### Selecting from films with (010) faces by minimum direct gap

We search 9 films with (010) faces for one with a minimum direct gap of 0.5 eV to within 0.1 eV. Candidates are calculated one after another using r2SCAN+D3(BJ)-ATM in the unnamed code.

Earlier calculations provide the mean nearest-neighbour distance for every candidate. These values are collected below.

<table>
<tr><th>candidate</th><th>crystal structure</th><th>film</th><th>mean nearest-neighbour distance (Å)</th></tr>
<tr><td>Y2ScInN4(010)</td><td>C2/m</td><td>5.0 Å</td><td>2.19</td></tr>
<tr><td>YNbO4(010)</td><td>C2/c</td><td>16.4 Å</td><td>1.94</td></tr>
<tr><td>AlGaIn4As6(010)</td><td>Cm</td><td>18.9 Å</td><td>2.51</td></tr>
<tr><td>ZnHg2Te2S(010)</td><td>–</td><td>13 Å, S at the surface</td><td>2.54</td></tr>
<tr><td>TaNO(010)</td><td>P2_1/c</td><td>5.1 Å</td><td>1.92</td></tr>
<tr><td>SrCaZn4P4(010)</td><td>C2/m</td><td>4.0 Å</td><td>2.45</td></tr>
<tr><td>In2O3(010)</td><td>Pbcn</td><td>5.5 Å</td><td>2.08</td></tr>
<tr><td>Al2SiGeO7(010)</td><td>Cm</td><td>11.8 Å</td><td>1.70</td></tr>
<tr><td>NbGaO4(010)</td><td>P2/c</td><td>11.1 Å</td><td>1.89</td></tr>
</table>

Among films with (010) faces, a larger mean nearest-neighbour distance has mostly gone together with a smaller minimum direct gap in earlier results, and the choice of candidates is guided by this.

The first candidate is NbGaO4(010), with a minimum direct gap of 3.2 eV. The value exceeds the target, so we turn to a larger mean nearest-neighbour distance and calculate SrCaZn4P4(010) (2.45 Å), which yields 2.0 eV. The result lies above the target. Moving to a larger mean nearest-neighbour distance, we calculate ZnHg2Te2S(010) (mean nearest-neighbour distance 2.54 Å) and find 0.5 eV. This crystal is therefore the one that was sought, and the search ends after three runs.